## Lattice parameter b of Y2Al2SiGe (Amm2) as a function of pressure

The aim was to find the pressure at which the lattice parameter b of Y2Al2SiGe (Amm2) reached 3.948 Å, within 0.008 Å. This was answered with PET-OMAD-S calculations in UPET. No runs were possible between or beyond the listed settings, which were 0, 4, 8 and 16 GPa.

A first run at 0 GPa gave 4.001 Å. So far the value had been too high. It is known that pressure usually shortens the lattice parameters. On that basis 4 GPa was chosen next, and it gave 3.951 Å. This was within the tolerance, and the search ended after two runs.